# Finding the biaxial strain in the (10-10) plane that gives Ga2SbAs (R3m) a chosen density

This example asks at which biaxial strain in the (10-10) plane the density of Ga2SbAs (R3m) equals 5.08 g/cm³, to within 0.01 g/cm³. We answer it by calculations in MACE with MACE-MPA-0. Calculations are available only at the following settings: -1, 0, +1 and +2 %.

The search begins at 0 %, where the result is 5.21 g/cm³. The value so far is too high. Since stretching a crystal usually lowers its density, the next setting should lie on the side this indicates, so we try +2 %. It gives 5.08 g/cm³. That is close enough to 5.08 g/cm³, and the search stops after two runs.